### The biaxial strain in the (100) plane at which Si3Ge3N8 (Cc) reaches a given mean nearest-neighbour distance

The task here is to find the biaxial strain in the (100) plane at which the mean nearest-neighbour distance of Si3Ge3N8 (Cc) comes to 1.7591 Å, within 0.0005 Å. We answer it by calculation with PET-OMAD-S in UPET. Calculations are available only at the following settings: -1.5, -1, -0.5 and 0 %.

A first calculation at 0 % yields 1.7686 Å.

The value so far is too high. Since stretching a crystal usually moves its atoms apart, the next setting lies on the side that corrects this, and it is -1 %. It gives 1.7622 Å.

The last two runs, joined by a straight line, point to roughly -1.48 %. At -1.5 %, the nearest available setting, the result is 1.7588 Å.

With this result inside the tolerance, the search is complete. It took three runs.